Matching a wanted change in volume per atom within a set of tin-doped crystals that contain copper

The aim is to find, among 12 tin-doped crystals that contain copper, a crystal whose change in volume per atom is 2.6 % to within 0.1 %. Candidates are calculated one after another using PBEsol in GPAW. Previous calculations give the following distances to the site's neighbours for the candidates.

```json
[
  {"candidate": "Al2Cu", "crystal structure": "P-3m1", "defect": "Sn-doped, cell of 27 atoms", "mean distance to neighbours (Å)": 2.8781},
  {"candidate": "InCuSe2", "crystal structure": "I-42d", "defect": "Sn-doped, cell of 32 atoms", "mean distance to neighbours (Å)": 2.7144},
  {"candidate": "Al8CuPt3", "crystal structure": "Cmmm", "defect": "Sn-doped, cell of 24 atoms", "mean distance to neighbours (Å)": 2.6168},
  {"candidate": "Al4CuPt", "crystal structure": "I422", "defect": "Sn-doped, cell of 24 atoms", "mean distance to neighbours (Å)": 3.0455},
  {"candidate": "Al3CuAs2Se2", "crystal structure": "P-4m2", "defect": "Sn-doped, cell of 32 atoms", "mean distance to neighbours (Å)": 2.6837},
  {"candidate": "AlCuRu", "crystal structure": "half-Heusler", "defect": "Sn-doped, cell of 24 atoms", "mean distance to neighbours (Å)": 2.5019},
  {"candidate": "InCuF4", "crystal structure": "C2/m", "defect": "Sn-doped, cell of 30 atoms", "mean distance to neighbours (Å)": 2.3544},
  {"candidate": "TaCu3Se3S", "crystal structure": "R3m", "defect": "Sn-doped, cell of 32 atoms", "mean distance to neighbours (Å)": 2.5416},
  {"candidate": "ZrCuSiAs", "crystal structure": "P4/nmm", "defect": "Sn-doped, cell of 32 atoms", "mean distance to neighbours (Å)": 2.6996},
  {"candidate": "TaCu2AgSe4", "crystal structure": "P-42m", "defect": "Sn-doped, cell of 32 atoms", "mean distance to neighbours (Å)": 2.5816},
  {"candidate": "LiGa2CuSe4", "crystal structure": "I-4", "defect": "Sn-doped, cell of 32 atoms", "mean distance to neighbours (Å)": 2.6907},
  {"candidate": "Al5CuWMo", "crystal structure": "P4/mmm", "defect": "Sn-doped, cell of 32 atoms", "mean distance to neighbours (Å)": 2.8576}
]
```

Among tin-doped crystals that contain copper, a larger distance to the site's neighbours has in earlier results mostly gone together with a larger change in volume per atom. The search makes use of this tendency.

Calculation begins with Sn-doped ZrCuSiAs, which gives 1.3 %.

The last value being too low, Sn-doped Al2Cu follows, with a larger distance to the site's neighbours of 2.8781 Å. It returns 2.6 %.

With this result inside the tolerance, the crystal is identified and the search stops.